The task was to find the biaxial strain in the (001) plane that brought the density of states near the Fermi level of Ti3Al2Ni3 (Pm) to 0.91 states/eV per atom, within 0.01 states/eV per atom. Calculations were done with PBEsol in the unnamed plane-wave code. Runs were possible only at -1, 0, +1 and +2 %.

Starting at 0 %, we obtained 0.88 states/eV per atom. Too low, with no direction known from one run: the next run was at +2 % and gave 0.95 states/eV per atom.

From a straight line through the last two points, the target lay at about +0.9 %. The run at +1 %, the nearest setting, gave 0.91 states/eV per atom. This met the target of 0.91 states/eV per atom within the tolerance after three runs in total.